For Ti2Pt3Se10 (P-3m1), the mean nearest-neighbour distance depends on the biaxial strain in the (0001) plane. We look for the setting that gives 2.526 Å, within 0.002 Å, using PBE+D3(BJ) in VASP 6.6.1. The available settings are limited to -2.4, -1.2, 0, +1.2 and +2.4 %. Other settings cannot be computed.

A first calculation at 0 % gives 2.535 Å. Here the result is too high. Since stretching a crystal usually moves its atoms apart, we can tell where to look rather than guess. The next run uses −2.4 %, and it yields 2.520 Å. The last two runs define a straight line. It meets the target at about −1.4 %, so we take the nearest setting, −1.2 %. The result is 2.527 Å. This is within the tolerance of the target, so the search ends after three runs.

The runs described so far are gathered below. Each row is one run, listed in the order in which it was made.

```
strain (%)  mean nearest-neighbour distance (Å)
0                                         2.535
−2.4                                      2.520
−1.2                                      2.527
```